The study searches 12 films with (110) faces for one with an ionisation energy of 5.679 eV, within 0.200 eV. We compute the ionisation energy for one candidate after another, using PBEsol in GPAW. From earlier calculations, the band gap of each candidate is known:

| candidate | crystal structure | film | band gap (eV) |
|---|---|---|---|
| ZrO2(110) | I4_1/amd | 8.5 Å | 3.6 |
| ZrTiO4(110) | C2/m | 3.6 Å | 3.7 |
| KH(110) | rock salt | 7.9 Å | 2.5 |
| GaAgTe2(110) | I-42d | 4.4 Å | 1.8 |
| CdGeP2(110) | I-42d | 10.1 Å | 0.9 |
| MgO(110) | rock salt | 13.4 Å | 2.2 |
| Al2O3(110) | C2/m | 11.3 Å | 2.8 |
| RbBr(110) | rock salt | 12.1 Å | 3.8 |
| SiS2(110) | I-42d | 9.7 Å | 2.4 |
| BaSrBiCl(110) | P4/mmm | 9.9 Å | 0.3 |
| SiO2(110) | – | 11 Å, O at the surface | 3.8 |
| Mg2BeSi3N6(110) | – | 10 Å, Be at the surface | 2.8 |

Among films with (110) faces, a larger band gap mostly goes with a higher ionisation energy, according to earlier results. The search uses this to pick the next candidate.

For MgO(110), the first candidate, we obtain an ionisation energy of 4.683 eV. The result falls short of the target. We therefore pick Al2O3(110), whose band gap is larger at 2.8 eV, and obtain 5.555 eV. This crystal is the one the search looks for, so it ends here.